The target is a volume per atom of 10.50 Å³ for MgSiN2 (I-42d), with a tolerance of 0.01 Å³, and the setting to be varied is the biaxial strain in the (001) plane. The calculations are done with PET-OMAD-S in UPET. Only the settings -2.4, -1.2, 0, +1.2 and +2.4 % are available for the runs.

The search begins at 0 %, where the result is 10.64 Å³.

So far the value is too high. Since stretching a crystal usually gives it more volume, the next setting should lie on the side that corrects this, and −2.4 % was chosen. It gave 10.51 Å³. This is within the tolerance, and the search ends here after two runs.